The question is which biaxial strain in the (001) plane gives Sr2CrAgO4 (P4/mmm) a density of 5.99 g/cm³, to within 0.02 g/cm³. I answered it with PBEsol calculations in VASP 6.6.1. Runs are only available at -1.2, 0, +1.2 and +2.4 %.

Starting at +2.4 %: 5.72 g/cm³. Since stretching a crystal usually lowers its density and the value so far is too low, 0 % is the next setting to try. It gives 5.93 g/cm³. Drawing a straight line through the last two results gives about -0.7 %. At -1.2 %, the closest setting, the result is 6.04 g/cm³. -1.2 % and 0 % sit next to each other and their results straddle 5.99 g/cm³, but both fall outside the tolerance. The nearer one is -1.2 %, at 6.04 g/cm³. A linear estimate between them gives roughly -0.7 %.